This search covers 8 crystals with the cubic perovskite structure that contain hydrogen and looks for a transverse speed of sound of 4.4 km/s within 0.1 km/s, using PBEsol as implemented in VASP for one candidate after another.

The candidates and their known mean atomic mass are listed in the table below.

```
candidate,mean atomic mass (u)
KMgH3,13.3
SrCuH3,30.8
NaMnH3,16.2
RbMnH3,28.7
BaLiH3,29.5
CaLiH3,10.0
CsMnH3,38.2
CsCaH3,35.2
```

Earlier results tell us that for crystals with the cubic perovskite structure that contain hydrogen, the transverse speed of sound is mostly lower when the mean atomic mass is higher. That guides the choice here.

Our first calculation is for CaLiH3: 5.6 km/s. Too high. The next candidate is NaMnH3, with a higher mean atomic mass of 16.2 u, and it gives 3.6 km/s. The linear estimate says a mean atomic mass of about 13.7 u. We pick KMgH3, whose mean atomic mass of 13.3 u is the closest available, and obtain 4.4 km/s. The result lies within the tolerance, so this crystal is the one we wanted.